# Setting the basal-plane product of resistivity and mean free path of Sn (I4_1/amd) by pressure

Target: a basal-plane product of resistivity and mean free path of 7.742 ×10⁻¹⁶ Ω m² for Sn (I4_1/amd), to within 0.007 ×10⁻¹⁶ Ω m², by varying the pressure. Calculations were done with PBEsol in the unnamed plane-wave code. Only 0, 1, 2 and 3 GPa can be used as settings for the runs.

Starting at 0 GPa, we obtain 7.773 ×10⁻¹⁶ Ω m². Starting from an extreme setting gave a value above the target. That leaves only the settings on one side, and 2 GPa comes next, at 7.691 ×10⁻¹⁶ Ω m².

Linearly, the target should lie near 0.8 GPa. The closest setting available is 1 GPa, and it gives 7.740 ×10⁻¹⁶ Ω m². That falls within the tolerance, which ends the search after three runs.

All runs are collected in the following table, in the order in which they were performed.

```
pressure (GPa),basal-plane product of resistivity and mean free path (×10⁻¹⁶ Ω m²)
0,7.773
2,7.691
1,7.740
```